# Finding the biaxial strain in the (100) plane that gives SnSiO4 (Cmmm) a chosen volume per atom

The target is a volume per atom of 9.727 Å³ for SnSiO4 (Cmmm), within 0.030 Å³, and the variable to adjust is the biaxial strain in the (100) plane. Each run was a calculation with PBEsol in VASP. Because the available runs cover just -4.5, -3, -1.5 and 0 %, the question can only be answered to the resolution of these settings.

The first run, at 0 %, gives 9.952 Å³.

It is known that stretching a crystal usually gives it more volume. As the result up to this point was too high, this pointed towards -1.5 %, which gave 9.727 Å³. This lies close enough to the target of 9.727 Å³, and the search was therefore stopped after two runs.